# Searching crystals of space group P-42_1m for a chosen band gap

Calculations with r2SCAN in GPAW 26.7.0 search 8 crystals of space group P-42_1m for a band gap of 1.517 eV, within 0.100 eV, one candidate at a time. The table below collects the formation energy of every candidate, taken from earlier calculations.

```
candidate,formation energy (eV/atom)
IrRuO4,-1.08
Sr2CdSi2O7,-2.88
TiRuO4,-2.17
WSe3,-0.09
WO3,-2.32
Na2SrSiS4,-1.42
Ag3Se2,-0.07
HfSnO4,-2.79
```

The choice follows a trend from earlier results for crystals of space group P-42_1m: those with a higher formation energy mostly have a smaller band gap.

First in line is IrRuO4, with a calculated band gap of 0.000 eV.

To raise the result, the next candidate is TiRuO4, whose formation energy of −2.17 eV/atom is lower. It gives 0.000 eV.

The value lies below the target, and Sr2CdSi2O7, with a lower formation energy of −2.88 eV/atom, comes next. The calculation yields 4.032 eV.

A straight line through the last two results puts the target at a formation energy of about −2.44 eV/atom. Of the candidates left, WO3 comes nearest with −2.32 eV/atom, and it gives 1.538 eV.

The search therefore ends with this crystal, after four runs.